Among 8 crystals of space group Fm-3m, the one with a Young's modulus of 99 GPa is to be found, to within 8 GPa. The candidates are calculated one at a time in CP2K with PBEsol. For each candidate, the formation energy has been calculated before. The values are as follows.

```
candidate  formation energy (eV/atom)
Ca6AuSiN2                      -0.750
Sr3Ga                           0.010
Ca6SiGeN2                      -0.758
Ba2TiRuO6                      -2.553
KLaTi2O6                       -3.088
Ca6SiBiN2                      -0.889
Ba2ZrNbO6                      -3.158
Na2TaNbO6                      -2.663
```

Among crystals of space group Fm-3m, a higher formation energy has mostly been found together with a lower Young's modulus in earlier results. The search is guided by this rule.

To begin with, the Young's modulus of Sr3Ga is calculated. It is 16 GPa.

The value is too low. The next candidate is therefore Ca6SiBiN2, whose formation energy of -0.889 eV/atom is lower, and 109 GPa is found for it.

If a straight line is drawn through the last two results, the target is expected at a formation energy of about -0.792 eV/atom. The closest candidate left is Ca6SiGeN2 (-0.758 eV/atom), for which 101 GPa is obtained.

This result lies within the tolerance, and the search among the crystals is stopped here after three runs.